Problem: at which biaxial strain in the (100) plane does the strain normal to the plane of ZnFeNiO4 (Imma) reach 0.96 %, to within 0.10 %? This is answered by calculations with PBE in the unnamed code. The available settings are -1, -0.5, +0.5 and +1 %. Runs cannot be performed anywhere else.

Run 1 at +1 %: −0.95 %.

So far the result is too low, and a crystal that is stretched in a plane usually gets thinner across it. This points to +0.5 %, where we obtain −0.49 %.

Linearly, the target would lie at about −1.08 %. The closest setting available is −1 %. It gives 0.95 %.

That lies within the tolerance, and the search is complete after three runs.